Using UPET with PET-OMAD-S, we locate the biaxial strain in the (0001) plane at which SiO2 (P3_221) reaches an isotopically pure lattice thermal conductivity at 300 K of 3.90 W/(m K) to within 0.20 W/(m K). The available settings are limited to -2, -1, 0, +1 and +2 %.

The first run, at 0 %, gives 5.41 W/(m K). Since one run alone does not reveal the direction and the value is too high, we try +1 % next and obtain 4.69 W/(m K). From a straight line through the two most recent runs, the target lies at roughly +2.1 %. At +2 %, the closest available setting, we find 3.98 W/(m K). The search therefore ends after three runs, since the result falls within the tolerance.

The next table records the complete sequence of runs described in this section, in the order in which we made them.

```
strain (%)  lattice thermal conductivity at 300 K, single isotopes (W/(m K))
0                                                                       5.41
1                                                                       4.69
2                                                                       3.98
```